Finding the pressure that gives TiSnS4 (I-4m2) a target band gap

Calculations with AM05 in ABINIT are used to find out at which pressure the band gap of TiSnS4 (I-4m2) equals 0.36 eV, to within 0.01 eV. The calculations start from structures that were relaxed earlier with PBE. The set of settings for which runs can be carried out is fixed to 0, 1.5, 3 and 4.5 GPa.

The search starts at 0 GPa, where the result is 0.44 eV. Because the first run was made at an extreme setting and came out too high, every remaining choice lies on one side of it. The workflow therefore moves to 1.5 GPa, and this run returns 0.43 eV.

The direction was right, and the next run goes further along it, to 4.5 GPa. The result there is 0.25 eV. The last two results define a straight line that reaches the target at about 2.7 GPa. Since the closest setting available is 3 GPa, the next run uses it and gives 0.36 eV. This result is within the tolerance, so the search ends here.